Target: a volume per atom of 19.465 Å³, within 0.800 Å³, among 16 crystals that contain zinc. Each candidate is calculated separately with revPBE+D3 in SIESTA.

Candidates and their known mean atomic mass:

\begin{tabular}{lrr}
\hline
candidate & structure & mean atomic mass (u) \\
\hline
ZnPbTe2 & P-4m2 & 132 \\
MgZnO2 & P3m1 & 30 \\
Zn3TeSeS & P3m1 & 72 \\
ZnSiO3 & R32 & 28 \\
Zn3HgSe4 & P-43m & 89 \\
Zn2CdTe3 & C222\_1 & 104 \\
Zn3CdTe4 & Pm & 102 \\
Zn3CdS4 & Pm & 55 \\
ZnS & P6\_3mc & 49 \\
ZnBe2CdTeSe3 & Cm & 70 \\
ZnHgSe2 & P-4m2 & 106 \\
MgZnO2 & Pmn2\_1 & 30 \\
Zn3Cd2Te4Se & Imm2 & 101 \\
Mg6ZnCdO8 & Cmmm & 28 \\
ZnBe2CdTe3Se & Cm & 82 \\
ZnF2 & Pbcn & 34 \\
\hline
\end{tabular}

Earlier results for crystals that contain zinc show that those with a higher mean atomic mass mostly have a larger volume per atom. This guides the choice of candidates.

Starting with ZnF2 gives 11.603 Å³. Since the result falls short of the target, the search turns to ZnBe2CdTeSe3, whose mean atomic mass is higher, at 70 u. Its result is 22.138 Å³. Linear estimate from the last two points: target at a mean atomic mass of about 61 u. Closest remaining candidate: Zn3CdS4, at 55 u. Result: 20.937 Å³. The value is above the target. The next candidate, ZnS, has a lower mean atomic mass (49 u) and gives 19.636 Å³. With 19.636 Å³, ZnS lies within the tolerance. The search ends after four runs.